**Which of the crystals of three elements has the wanted minimum direct gap?**

The search covers 12 crystals of three elements, looking for a minimum direct gap of 2.661 eV within 0.100 eV. I calculated the minimum direct gap for one candidate at a time, with RPBE in SIESTA 5.4.2. For the crystal structures, a relaxation with another method, PBEsol, was done first.

For each candidate, the mean atomic mass is already known, as listed below.

| candidate | structure | mean atomic mass (u) |
|---|---|---|
| ScPO4 | I4_1/amd | 23.32 |
| ZnN2O6 | Pa-3 | 21.04 |
| Cd5HgS6 | P3m1 | 79.58 |
| Sc5In2N7 | I4/mmm | 39.46 |
| AlGa3O6 | Cm | 33.21 |
| ZnSnO3 | R-3 | 46.42 |
| Zr3HfO8 | Amm2 | 48.35 |
| LiNbO3 | R-3c | 29.57 |
| CsPd2O3 | R-3m | 65.62 |
| SrTiO3 | cubic perovskite | 36.70 |
| Ta2Cd2O7 | Fd-3m | 63.52 |
| LaNbO4 | P-4m2 | 49.30 |

For crystals of three elements, earlier results suggest a trend: the mean atomic mass and the minimum direct gap tend to move in opposite directions, so those with a higher mean atomic mass mostly have a smaller minimum direct gap. This guides which one to pick. For the first run I took Cd5HgS6, and the result is 1.110 eV. Too low, so the next choice is a crystal whose mean atomic mass is lower. That is Ta2Cd2O7, at 63.52 u, and it comes out at 2.729 eV. This crystal is the answer, since its result is within the tolerance of the target.